At which share of Ru replaced by Pt does AlRu (CsCl type) have a density of 11.8 g/cm³, to within 0.2 g/cm³? Calculations with MACE-MPA-0 in MACE 0.3.16 are used to answer this. Runs are possible only at the following settings: 0, 16.7, 50 and 83.3 %.

A first run at 0 % comes out at 7.8 g/cm³. Too low at the extreme setting means the remaining settings are all on one side. The next run uses 50 % and returns 10.5 g/cm³.

A straight line through the last two runs reaches the target at about 74 %. The nearest available setting is 83.3 %, which gives 11.9 g/cm³. Here the result falls within the tolerance around the target 11.8 g/cm³, and the search ends.